**Screening films that contain titanium for a target surface energy**

The aim is to find, among 10 films that contain titanium, one with a surface energy of 1.423 J/m², within 0.040 J/m². We calculate the surface energy for one candidate at a time with rigid-ion Morse in LAMMPS. Here is the mean nearest-neighbour distance for each candidate, taken from earlier calculations.

```
candidate	crystal structure	film	mean nearest-neighbour distance (Å)
TiSnO4(100)	I-4m2	3.9 Å	1.8908
Sc2TiSiO7(010)	Cm	4.3 Å	1.7557
Li2TiO3(010)	Immm	7.9 Å	1.9398
BaSrTiO4(100)	I4mm	3.9 Å	2.1205
Sr2TiSnO6(100)	P4/mbm	5.7 Å	2.0204
TiSiO4(100)	Cmmm	15.7 Å	1.8016
TiO2(001)	C2/m	12.5 Å	1.8259
Ba2TiO4(001)	I4/mmm	13.5 Å	2.2113
Sr2TiO4(001)	I4/mmm	12.5 Å	2.1512
ZrTiO4(001)	P2/c	5.1 Å	1.9376
```

Earlier results for films that contain titanium show that those with a larger mean nearest-neighbour distance mostly have a lower surface energy. This helps decide which candidate to try next. Starting with BaSrTiO4(100), we get 1.018 J/m². Too low. We move to a smaller mean nearest-neighbour distance and try Sr2TiSnO6(100) (2.0204 Å), which gives 1.425 J/m². The search ends with Sr2TiSnO6(100), at 1.425 J/m², which meets the target of 1.423 J/m².